**Matching a target electron affinity within films with (010) faces**

The aim is to find, among 9 films with (010) faces, a crystal with an electron affinity of 4.5 eV, to within 0.1 eV. Each candidate is calculated in turn with r2SCAN+D3(BJ) in VASP 6.6.1. The crystal structures were relaxed beforehand with PBEsol. Earlier calculations give the band gap of each candidate:

| candidate | crystal structure | film | band gap (eV) |
|---|---|---|---|
| Ag3SnP7(010) | P2_1/m | 11.0 Å | 0.24 |
| Sb4Te3Se3(010) | C2/m | 8.3 Å | 0.83 |
| In3SbP2(010) | Imm2 | 12.9 Å | 0.81 |
| Ga3AsPN(010) | Cm | 3.7 Å | 2.36 |
| Al2BAs3(010) | – | 11 Å, As at the surface | 0.80 |
| MgCd3O4(010) | Amm2 | 13.0 Å | 0.77 |
| Al2InSbAs2(010) | Imm2 | 4.2 Å | 1.25 |
| Hg2TeSe(010) | Pmc2_1 | 7.7 Å | 0.64 |
| GaInAs2(010) | Cm | 10.4 Å | 1.07 |

For films with (010) faces, earlier results show band gap and electron affinity mostly moving in opposite directions: a larger band gap usually means a smaller electron affinity. I pick candidates accordingly.

The first candidate is GaInAs2(010), and its electron affinity comes out as 4.1 eV.

Too low. I pick Hg2TeSe(010), with a smaller band gap of 0.64 eV, and get 4.4 eV.

The result is close enough to 4.5 eV. I take this crystal as the answer.